Goal: find the share of As replaced by N at which the volume per atom of BAs (zinc blende) reaches 13.252 Å³, within 0.400 Å³. Calculations with GFN1-xTB in tblite 0.8.0. Runs are possible only at 0, 25, 50, 75 and 100 %.

The first calculation, at 75 %, returns 7.742 Å³. Too low, and the direction is not yet known. Second run at 100 %: 5.890 Å³. Straight-line estimate: 1 %. Next run at 0 %, the nearest available, returns 13.058 Å³. This is within tolerance of the target, so the search ends.